Finding the biaxial strain in the (0001) plane that gives SiGe (P3m1) a target minimum direct gap

At which biaxial strain in the (0001) plane does SiGe (P3m1) attain a minimum direct gap of 0.9 eV, within 0.1 eV? LAK calculations in VASP 6.6.1 address this. Runs are available at 0, +1.2, +2.4 and +3.6 % and at no intermediate values.

We start at 0 % and obtain 1.3 eV. An initial calculation at the limit of the range gave a value above the target. Only settings in one direction are therefore left, and +1.2 % follows with 1.1 eV.

The linear estimate from the last two runs is about +2.4 %. At +2.4 %, nearest to it, the result is 0.9 eV. Since this matches the target of 0.9 eV within the tolerance, no further runs are needed.

All runs described above are listed below in the order in which they were performed.

| strain (%) | minimum direct gap (eV) |
|---|---|
| 0 | 1.3 |
| 1.2 | 1.1 |
| 2.4 | 0.9 |